Finding the pressure that gives Ti2FeSe2S2 (C2/m) a chosen mean nearest-neighbour distance

Using PBEsol in VASP, we look for the pressure that brings the mean nearest-neighbour distance of Ti2FeSe2S2 (C2/m) to 2.3197 Å, within 0.0050 Å. The set of possible runs is fixed: 0, 5, 10 and 20 GPa.

We start at 0 GPa, which gives 2.3477 Å. The value so far is too high. Since pressure usually brings the atoms closer together, the next run moves to 5 GPa, which gives 2.3171 Å. The result lies within the tolerance, which ends the search after two runs.